Search over pressure for CsLaCl4 (R-3m): the lattice parameter c should come to 27.1079 Å within 0.1000 Å. Calculations: SevenNet-0, SevenNet 0.13.0. Only the settings 0, 1.5, 3, 4.5 and 6 GPa are open for runs.

Run 1 at 0 GPa yields 27.7460 Å.

Current value: too high. It is known that pressure usually shortens the lattice parameters. This points to 3 GPa as the next setting, and it gives 26.4635 Å.

Drawing a straight line through the last two results gives about 1.5 GPa. 1.5 GPa is the nearest setting and yields 27.1139 Å.

That lies close enough to the target of 27.1079 Å, and the search stops here after three runs.